For FePd3 (Cu3Au type), which biaxial strain in the (001) plane brings the in-plane stress to 1.4 GPa? We accept a result within 0.4 GPa. Calculations are done with MEAM, using LAMMPS. Only -2.4, -1.2, +1.2 and +2.4 % can be used as settings.

First run: -2.4 %. Result: -4.3 GPa. We try -1.2 % next, because the value is too low and more stretching needs more tensile stress. The run gives -2.0 GPa.

Draw a straight line through the last two points. It hits the target near +0.6 %. The next run is at +1.2 % and gives 1.6 GPa. This is within the tolerance. The search ends after three runs.